### Locating a target density for ZrTiNbN3 (Imm2) by scanning the biaxial strain in the (001) plane

Using VASP 6.6.1 at the PBEsol level, we search for the biaxial strain in the (001) plane that brings the density of ZrTiNbN3 (Imm2) to 7.39 g/cm³ within 0.01 g/cm³. We considered exclusively the values -2.4, -1.6, -0.8 and 0 %.

At 0 %, the initial calculation yields 7.18 g/cm³. The value so far is too low. Since stretching a crystal usually lowers its density, the next run uses -1.6 % and gives 7.32 g/cm³.

Following a straight line through the latest pair of runs points to roughly -2.40 %. The calculation at -2.4 % returns 7.39 g/cm³. Since this matches the target of 7.39 g/cm³ within the tolerance, no further runs are needed.